Search among 10 crystals of space group R3m for one with a maximum atomic spin moment of 6.6 μB, with a tolerance of 0.1 μB. The maximum atomic spin moment of each candidate is calculated in turn, with PBEsol in VASP 6.6.1. From earlier runs, the volume per atom of each candidate is as follows.

```
candidate	volume per atom (Å³)
CrAgS2	17.42
ScFeO3	10.66
TaNb2Co7Mo3	12.68
TiNb2Co7Mo3	12.57
Li4In2CoAu	15.40
TiCrCN	8.96
CrAgSe2	20.24
EuPbTeSe	30.69
MnAgBr2	24.36
Co3NiRu3	11.85
```

For crystals of space group R3m, past results show a larger volume per atom usually together with a larger maximum atomic spin moment. Candidates are picked accordingly. For TiNb2Co7Mo3, the first candidate, the calculated maximum atomic spin moment is 0.5 μB. Below target, so the next pick is MnAgBr2, whose volume per atom, 24.36 Å³, is larger. Result: 3.9 μB. With the value too low, EuPbTeSe comes next for its larger volume per atom of 30.69 Å³, and it gives 6.6 μB. Found it. This crystal meets the tolerance after three runs.